**Which shear strain between [100] and [001] gives ZrO2 (Pbcn) the wanted band gap**

The task was to set the shear strain between [100] and [001] so that ZrO2 (Pbcn) had a band gap of 3.749 eV, within 0.003 eV. Calculations with PBEsol in VASP answered it. Runs were possible only at 0, +2.25, +4.5 and +6.75 %.

At +6.75 %, the first run gave 3.653 eV. The first run sat at the edge of the available settings, and its value came out too low. That left one side to search. +4.5 % came next and gave 3.712 eV. From the last two runs, a straight line gave about +3.1 %. We took +2.25 %, the closest available. It gave 3.748 eV. That met the tolerance. The search was over after three runs.